Selecting among crystals of space group P4mm a crystal with a prescribed volume per atom

Among 16 crystals of space group P4mm, one is sought whose volume per atom equals 12.8 Å³ within 0.9 Å³. The candidates are calculated one after the other with PBE in VASP.

The table below lists the mean atomic mass of each candidate, which is already known.

```
candidate   mean atomic mass (u)
SnPb3O4                   100.54
In3Cu                     102.00
RbReB2                     73.32
Mo2H5                      28.13
ScSn3Se                    96.01
ZnCu                       64.46
TiPdSe4                    78.36
NiPt3Si4                   94.53
Cs2Ge3                     96.74
PtMoTe3                   134.77
Bi3H8                      57.73
ZnCd3O                     83.72
Mg2Ge2N                    41.58
Ti3PdSi                    55.62
La3N2                      88.95
CaTiOs2Br2                104.70
```

Since earlier results for crystals of space group P4mm show that a higher mean atomic mass mostly accompanies a larger volume per atom, this relation serves as a guide in choosing among the candidates.

The first crystal calculated is ScSn3Se, with a result of 27.8 Å³.

Since the value is too high, a candidate with a lower mean atomic mass is chosen, namely Mg2Ge2N (41.58 u). The calculation gives 22.0 Å³.

To lower the result, the search moves to a lower mean atomic mass: Mo2H5, with 28.13 u, gives 12.3 Å³.

As this agrees with the target value of 12.8 Å³ within the tolerance, this crystal is the one sought.